Determination of the biaxial strain in the (11-20) plane giving a set mean nearest-neighbour distance for HfMoN2 (P-3m1)

Target: a mean nearest-neighbour distance of 2.2232 Å within 0.0020 Å for HfMoN2 (P-3m1). Variable: biaxial strain in the (11-20) plane. Calculations: PET-MAD-S 1.6, UPET 0.3.1. Runs can be made only at -2, -1, 0, +1 and +2 %.

First result, at 0 %, is 2.2360 Å. Result so far: too high. Known relation: stretching a crystal usually moves its atoms apart. Next setting accordingly: −2 %. Value: 2.2113 Å. By a straight line through the last two points, the target lies at about −1.0 %. Next run at −1 %, the nearest possible setting, gives 2.2237 Å. This is within the tolerance, and the search ends.